Finding the strain along [11-20] under uniaxial stress that gives Al2SbAs (R3m) a target volume per atom

The target here is a volume per atom of 25.929 Å³ for Al2SbAs (R3m), accepted within 0.030 Å³. Runs at different values of the strain along [11-20] under uniaxial stress are calculated with PBEsol in VASP until one meets it. Calculations are possible at -2, -1, 0, +1 and +2 %. Settings in between these values are not covered.

Starting at +1 %, the calculation returns 26.168 Å³.

The current result is too high. Since stretching a crystal usually gives it more volume, the next setting is chosen on the side that corrects this, which is −1 %. It gives 25.913 Å³.

That is close enough to the target of 25.929 Å³, and the search stops after two runs.